### Reaching a target volume per atom in MnCo4Ni3 (P-4m2) by adjusting the strain along [001] under uniaxial stress

The question is at which strain along [001] under uniaxial stress the volume per atom of MnCo4Ni3 (P-4m2) reaches 11.060 Å³, within 0.005 Å³. Calculations with SevenNet-l3i5 in SevenNet are used to answer it. Calculations are available only at -1, 0, +1 and +2 %.

A first run at 0 % gives 11.095 Å³.

Because stretching a crystal usually gives it more volume, the search can respond to a value that is too high in a definite way. It continues with -1 %. That run gives 11.062 Å³.

This result is within the tolerance. No further run is needed.